# Biaxial strain in the (001) plane as a control on the minimum direct gap of Ge3Sn5O8 (P4mm)

My aim in this section is to find the biaxial strain in the (001) plane at which Ge3Sn5O8 (P4mm) attains a minimum direct gap of 1.222 eV, to within 0.020 eV. The calculations were done with vdW-DF-cx, using SIESTA 5.4.2. Before these calculations, I relaxed the structures with a different method, rev-vdW-DF2. The available data are limited to the settings -2.4, -1.2, 0, +1.2 and +2.4 %.

I started the search at -2.4 %, where the value comes out as 1.517 eV. I began at one end of the range of settings, and the result there was too high. All remaining candidates lie on the opposite side, so the second run uses -1.2 %. It gives 1.419 eV.

The straight line through the previous two results meets the target near +1.2 %. I chose +1.2 % as the closest setting and obtained 1.273 eV. From the last two runs, a linear estimate puts the target at roughly +2.0 %. At +2.4 %, the nearest available setting, the result is 1.212 eV. That is close enough to 1.222 eV, and the search is complete.